Among 13 crystals of space group P-31m, we look for a density of 2.759 g/cm³, give or take 0.200 g/cm³. The candidates are calculated one after another using PBE in VASP 6.6.1. For every candidate, the mean atomic mass is already known and listed here.

```
candidate  mean atomic mass (u)
TiNbTe3                  104.71
YC12                      17.93
Hf2SnTe6                 137.92
PdPt2S6                   76.55
BaCaSn4O8                 55.73
Hf6F                     155.71
ZrHf2S6                   71.17
Mg5NiS6                   31.05
Al6O                      25.41
GeSn6                    112.13
LiMg3Cl6                  29.26
PC5                       15.17
MnB6                      17.11
```

For crystals of space group P-31m, earlier results suggest a simple guide: a higher mean atomic mass usually comes with a higher density.

First up is GeSn6. Its density is 6.517 g/cm³.

With the result above the target, the next choice is Mg5NiS6, which has a lower mean atomic mass of 31.05 u. Its result is 2.982 g/cm³.

Drawing a straight line through the two latest results suggests a mean atomic mass of about 25.94 u. The closest remaining candidate is Al6O (25.41 u), which gives 2.842 g/cm³.

That matches the target of 2.759 g/cm³, so this is the crystal we were looking for, found after three runs.